At which share of Te replaced by Se does the lattice parameter b of Bi2Te3 (R-3m) come to 4.23 Å, within 0.01 Å? The question is addressed by calculations with rVV10, carried out in the unnamed code. Calculations are available only at 0, 33.3, 66.7, 83.3 and 100 %, so the question can be answered only for these settings.

At 83.3 %, the initial calculation yields 4.27 Å. The value is too high. Since one run alone does not indicate the direction, a second calculation follows at 100 %, yielding 4.23 Å. This lies within the tolerance, and the search ends.